Among 11 crystals of three elements, a crystal is sought whose maximum zone-centre phonon frequency without LO shift lies within 20.0 cm⁻¹ of 380.0 cm⁻¹. The maximum zone-centre phonon frequency without LO shift is obtained candidate by candidate from PBEsol calculations in the unnamed code.

The table below gives the known mean atomic mass for every candidate.

```
candidate  structure  mean atomic mass (u)
CuRuMo2         Cmmm                 89.13
YSc4N5        I4/mmm                 33.88
YCdPd          P-62m                102.58
Ti2AlW      P4_2/mmc                 76.64
NbAlO4         P-4m2                 30.65
FePI          Pmn2_1                 71.24
Nb4Ag2O11       C2/m                 44.90
TiTaW2          P2/m                149.12
KPrH2          P-3m1                 45.51
Ti5Te2Se2       C2/m                 72.50
TiAl5Cu       P4/mmm                 35.19
```

For crystals of three elements, a higher mean atomic mass has mostly been accompanied by a lower maximum zone-centre phonon frequency without LO shift in earlier results. This relation is used to direct the search.

1. The search started from YSc4N5, for which the calculated maximum zone-centre phonon frequency without LO shift is 633.0 cm⁻¹.
2. The last result is too high, so a crystal with a higher mean atomic mass was taken next: FePI, with a mean atomic mass of 71.24 u. It gave 393.4 cm⁻¹.

This crystal meets the requirement, and the search is accordingly closed.